At which pressure does the lattice parameter a of W4TeSe4S3 (P3m1) equal 3.259 Å, within 0.001 Å? Calculations with r2SCAN+D3(BJ) in VASP settle it. Settings are fixed in advance. They are 0, 0.5, 1, 1.5 and 2 GPa, and runs are possible at these only.

The first run is at 0 GPa. It gives 3.274 Å. The value so far is too high. It is known that pressure usually shortens the lattice parameters. The next setting is therefore 1 GPa. It gives 3.264 Å. The last two runs define a straight line. It meets the target near 1.50 GPa. The run is made at 1.5 GPa, the nearest setting, and gives 3.259 Å. That is close enough to 3.259 Å. No further runs are needed.